Task: find the biaxial strain in the (001) plane at which the minimum direct gap of Na2GeO3 (Cmc2_1) reached 3.26 eV, within 0.01 eV. Calculations were run with PBEsol in VASP. Only the settings 0, +0.75, +1.5 and +2.25 % were available for runs.

Started at 0 %. Result: 3.32 eV. The first run had used a setting at one end of the range, and its result was too high. Only settings on one side were left, so +1.5 % came next. It gave 3.26 eV. The result lay within the tolerance, so the search stopped there.